## Adjusting the biaxial strain in the (0001) plane until C (R-3m) has the required volume per atom

Goal: find the biaxial strain in the (0001) plane at which C (R-3m) has a volume per atom of 8.91 Å³ (±0.04 Å³). All runs used r2SCAN+rVV10 in VASP. Runs are only available at -2, -1, 0, +1 and +2 %.

A first run at 0 % gives 8.74 Å³. So far the result is too low. Because stretching a crystal usually gives it more volume, the setting moves to +1 %, which gives 8.93 Å³. That meets the target of 8.91 Å³ within the tolerance, so no further runs are needed.